Finding the share of Mg replaced by Ca that gives Mg4OF6 (P4_2/nmc) the wanted density

We want to find the share of Mg replaced by Ca at which Mg4OF6 (P4_2/nmc) has a density of 2.98 g/cm³, within 0.01 g/cm³. The runs are done with SevenNet-0 in SevenNet. Keep in mind that calculations are available only at 0, 12.5, 50, 75 and 100 %, so the answer has to be one of these settings.

Starting at 50 %, we find 3.01 g/cm³. The value is above the target. With only one point we cannot yet tell the direction, so we try 12.5 %, which gives 3.11 g/cm³. Moving away from the target tells us to reverse. A run at 75 % yields 2.97 g/cm³. That is close enough to the target of 2.98 g/cm³, and the search ends after three runs.